Out of 10 crystals of three elements, the aim was to find one with a linear thermal expansion coefficient at 300 K of 5.5 ×10⁻⁶/K, allowing 0.5 ×10⁻⁶/K. Candidates were calculated one after another with PET-OMAD-S in UPET 0.3.1. From earlier calculations, the Debye temperature was available for all candidates, as shown here.

| candidate | structure | elastic Debye temperature (K) |
|---|---|---|
| LuRu2Sn | Heusler | 325.3 |
| KTlO2 | R-3m | 284.0 |
| Sc3AuRh2 | P-3m1 | 261.3 |
| Ba2PCl | R-3m | 199.2 |
| Ti3AlC | Pm-3m | 632.5 |
| MgPdSb | half-Heusler | 248.1 |
| HfNbB4 | Pmmm | 725.1 |
| Ga2BSb3 | P3m1 | 265.2 |
| Ga4As3N | P-43m | 353.5 |
| Al2BP3 | P3m1 | 580.4 |

For crystals of three elements, earlier results indicated that a higher Debye temperature mostly went with a smaller linear thermal expansion coefficient at 300 K. We used this to choose among the candidates.

1. For the first candidate, Ga2BSb3, the calculation gave 6.2 ×10⁻⁶/K.
2. The last value exceeded the target, so KTlO2, with its higher Debye temperature of 284.0 K, was calculated next, giving 17.5 ×10⁻⁶/K.
3. The rule of thumb failed for KTlO2, whose result moved away from the target. Since Debye temperature evidently did not settle the matter alone, we carried on. Since the last result was too high, a candidate with a higher Debye temperature was taken. For Ti3AlC (632.5 K), 5.8 ×10⁻⁶/K was obtained.

This crystal met the target within the tolerance, and the search ended after three runs.